I looked for the biaxial strain in the (001) plane at which SiO2 (rutile) has a minimum optical phonon frequency of 222 cm⁻¹, allowing 1 cm⁻¹ either way, and used PBEsol in Quantum ESPRESSO for every run. The available settings are -2, -1, 0, +1 and +2 %. No runs are possible between or beyond these values.

I began with a run at +1 % and got 219 cm⁻¹. The value is too low, and one run alone does not show the direction. A second run at 0 % gave 217 cm⁻¹. A linear estimate from the last two runs points to about +2.5 %. I used +2 %, the closest available setting, and it gave 222 cm⁻¹. Since this lies within the tolerance, no further runs were needed. The search took three runs in total.